# Target volume per atom of KI (rock salt): search over the share of I replaced by Cl

We search for the share of I replaced by Cl that gives KI (rock salt) a volume per atom of 39.69 Å³ within 0.50 Å³. The volume per atom is calculated with PBE+SOC in SIESTA 5.4.2. Only the settings 0, 25, 50 and 75 % are available for calculation.

Run 1 is at 75 % and gives 36.52 Å³.

A value that is too low at the end of the range leaves only one direction open. This was the case for the first run. The next run used 50 %. The calculation gave 39.95 Å³.

The deviation from 39.69 Å³ is within the tolerance. In total, the search took two runs.